Which of 13 crystals of space group R32 has a mean nearest-neighbour distance of 1.9920 Å within 0.0300 Å? Candidates are calculated one after the other with LDA in SIESTA 5.4.2.

Candidates and their known mean atomic masses:

```
candidate  mean atomic mass (u)
TaNb2C3                   67.13
Al5InN6                   27.81
V3S2                      43.39
YTlO3                     68.26
AlGaS3                    38.58
Au5Sn                    183.93
Ni3S2                     48.04
Ni3Se2                    66.80
AlGaSe3                   66.72
YInO3                     50.34
ScBN2                     20.95
AlGaO3                    28.94
YAlO3                     32.78
```

For crystals of space group R32, earlier results indicate that a higher mean atomic mass mostly goes with a larger mean nearest-neighbour distance. The next candidate is chosen on this basis. For ScBN2, the first candidate, the calculated mean nearest-neighbour distance is 1.6022 Å. Since the value is below the target, TaNb2C3 is chosen next for its higher mean atomic mass of 67.13 u. It yields 2.2415 Å. Fitting a straight line to the last two points, the target corresponds to a mean atomic mass near 49.11 u. Ni3S2, at 48.04 u, is the nearest candidate left and yields 2.1980 Å. Above target. Next is Al5InN6, with a lower mean atomic mass (27.81 u). Result: 1.9032 Å. A straight line through the last two results puts the target at a mean atomic mass of about 33.90 u. Of the remaining candidates, YAlO3 comes nearest (32.78 u), and it gives 1.9917 Å. The result matches the target, which identifies this crystal as the one sought and ends the search.